The electron affinity of films with (001) faces and the closest match to a target

Which of 11 films with (001) faces has an electron affinity of 1.212 eV, within 0.080 eV? The electron affinity is calculated with PBE+D3 in CP2K 2026.2, one candidate at a time. Structural relaxation preceded these calculations and used PBEsol. Earlier calculations give the band gap of each candidate:

```
candidate      crystal structure    film  band gap (eV)
Al2O3(001)                  C2/m  10.9 Å           2.70
Na3PS4(001)                I-43m  13.8 Å           2.42
KCl(001)               rock salt   9.4 Å           5.06
MgSiO3(001)                 C2/c   9.8 Å           2.94
BaCl2(001)                  Pnma  18.7 Å           5.11
BaI2(001)                   Pnma  21.1 Å           3.52
LiAlO2(001)             P4_12_12   9.4 Å           3.86
Hg2P3Cl(001)                C2/c   3.7 Å           1.93
Mg5Zn2O7(001)               C2/m  13.2 Å           1.97
LaGaO3(001)                 Pnma   5.5 Å           2.47
Mg2ZnO3(001)                Immm  17.9 Å           1.38
```

For films with (001) faces, earlier results link a larger band gap to a smaller electron affinity in most cases. The choice of the next candidate follows this trend.

1. Starting with Mg2ZnO3(001), the result is 2.803 eV.
2. Since the value lies above the target, BaI2(001) is chosen next for its larger band gap of 3.52 eV. It yields 1.765 eV.
3. The last two results, joined by a straight line, call for a band gap near 4.66 eV. Among those left, KCl(001) (5.06 eV) is closest. It gives 1.181 eV.

The result lies within the tolerance, so this crystal is the one sought. The search took three runs.